My question here is simple: what biaxial strain in the (0001) plane brings the mean nearest-neighbour distance of HfSeS (P3m1) to 2.5868 Å, give or take 0.0006 Å? To find out, I ran PBE+D3(BJ) calculations in GPAW. I could only run the calculations at -0.5, 0, +0.5 and +1 %, so the answer has to come from those settings.

My first run, at 0 %, gives 2.5834 Å.

So far the value was too low. It is well established that stretching a crystal usually moves its atoms apart, so the next setting to try was +0.5 %, and it gave 2.5871 Å. Since this is within the tolerance, there was no need for another run.